# Dependence of the density of AlBN2 (Cm) on the biaxial strain in the (100) plane

The question here is which biaxial strain in the (100) plane gives AlBN2 (Cm) a density of 2.997 g/cm³, within 0.007 g/cm³. It is answered by a series of PET-MAD-S 1.6 calculations in UPET 0.3.1. Calculations are available only at the settings -1.6, -0.8, 0, +0.8 and +1.6 %.

The search begins at 0 %, where the result is 3.060 g/cm³. It is established that stretching a crystal usually lowers its density. Since the value so far is too high, the search moved to +0.8 %, where the calculation gave 3.027 g/cm³. From the last two runs, a linear estimate puts the target at roughly +1.53 %. At +1.6 %, the nearest setting available, the result is 2.994 g/cm³. This meets the target of 2.997 g/cm³ within the tolerance, and the search concludes after three runs.

All of the runs described so far are collected in the following table in the order in which they were made.

| strain (%) | density (g/cm³) |
|---|---|
| 0 | 3.060 |
| 0.8 | 3.027 |
| 1.6 | 2.994 |